# Which of the crystals that contain platinum has the wanted band gap

We look for a crystal with a band gap of 0.63 eV, allowing 0.07 eV. There are 12 candidates, all crystals that contain platinum. The calculations use HSE06 in VASP, one candidate at a time. Relaxation of the structures was done earlier, with r2SCAN+D3(BJ). The mean atomic mass of each candidate is already known:

```
candidate           mean atomic mass (u)
TiPtTe2S2 (P2/m)                   93.71
HfPtSe2S2 (P3m1)                   99.27
PtTe2 (CdI2 type)                 150.09
PtS2 (CdI2 type)                   86.40
Pt3SnS8 (C2/m)                     80.04
PtSe2 (CdI2 type)                 117.67
Pt2TeSeS2 (P3m1)                  110.14
HfPt3Se5S3 (Pm)                   104.56
HfPt3Te4Se4 (P3m1)                132.50
PtSnS4 (P2/m)                      73.67
PtSnTe4 (P3m1)                    137.36
PtSn2Se5S (Cm)                     95.49
```

The rule for crystals that contain platinum is simple. A higher mean atomic mass mostly comes with a smaller band gap. So mean atomic mass guides the search.

First candidate: PtSnTe4. Result: 0.00 eV. That is too low. So a crystal with a lower mean atomic mass is next: PtSe2, with 117.67 u. It gives 0.00 eV. This is too low, so we need a lower mean atomic mass. PtSn2Se5S has 95.49 u. Its result is 1.61 eV. From the last two results, a straight line points to a mean atomic mass near 108.99 u. Pt2TeSeS2 is nearest among the rest, at 110.14 u. It gives 0.00 eV. A linear estimate from the last two results gives a mean atomic mass of about 104.41 u. The closest remaining candidate is HfPt3Se5S3 (104.56 u). Its result is 0.88 eV. Step back over the results. The rule and the values so far bound the mean atomic mass from 104.56 u to 110.14 u. No untried candidate fits inside these bounds. Best value reached: 0.88 eV, for HfPt3Se5S3. Runs made in total: five runs.